Controlling the lattice parameter c of Sb2Te2Se (R-3m) by share of Sb replaced by Ti

At what share of Sb replaced by Ti does the lattice parameter c of Sb2Te2Se (R-3m) reach 29.6861 Å within 0.0200 Å? Runs with PET-OMat-S+D3(BJ) in UPET 0.3.1 settle this. Calculations are available only at 0, 3.85, 7.14 and 12.5 %, so the answer must be chosen from these settings.

Starting at 3.85 % gives 29.7496 Å. The value is above the target. As a single point gives no direction, the next run is at 12.5 %, which yields 29.3161 Å. The target lies between the results at 3.85 % and 12.5 %, so the next run is at 7.14 %, between them. It gives 29.6962 Å. This meets the target of 29.6861 Å within the tolerance, and no further runs are needed.